The question considered here is which of 13 crystals that contain arsenic reaches a maximum zone-centre phonon frequency without LO shift of 396.80 cm⁻¹ to within 8.00 cm⁻¹. Calculations in SevenNet 0.13.0 with SevenNet-0 address it, candidate by candidate. Previous calculations have established the bulk modulus of each candidate. The table below presents these values.

| candidate | bulk modulus (GPa) |
|---|---|
| CuAgSi4As6 (Cm) | 61 |
| Ga3In3SbAs5 (Pm) | 45 |
| In3SbAsP (Cm) | 42 |
| AlIn6As7 (I-4m2) | 44 |
| Al3As2P (I-4m2) | 77 |
| Al7As2P3N2 (Cm) | 96 |
| GdMn2AlAs (I4mm) | 88 |
| Al4SbAs2P (P3m1) | 66 |
| Tl2Ag2AsCl (Pmn2_1) | 24 |
| Rb4AsF (R-3m) | 18 |
| Al2Ga5Sb4As3 (R3m) | 47 |
| Gd2GaAu2As (P-6m2) | 91 |
| Al5SbAs2P2 (R3m) | 71 |

For crystals that contain arsenic, previous results suggest that the bulk modulus and the maximum zone-centre phonon frequency without LO shift tend to rise together: those with a higher bulk modulus mostly have a higher maximum zone-centre phonon frequency without LO shift. This serves as a guide in the present search.

As the first candidate, Ga3In3SbAs5 is calculated, yielding a maximum zone-centre phonon frequency without LO shift of 211.55 cm⁻¹. To raise the result, a candidate with a higher bulk modulus is selected, namely Al7As2P3N2 (96 GPa). It yields 529.04 cm⁻¹. A linear estimate from the last two results puts the target near a bulk modulus of 75 GPa. The closest remaining candidate is Al3As2P (77 GPa), which yields 393.05 cm⁻¹. The deviation from the target lies within the tolerance. This crystal is accordingly the one sought, found after three runs.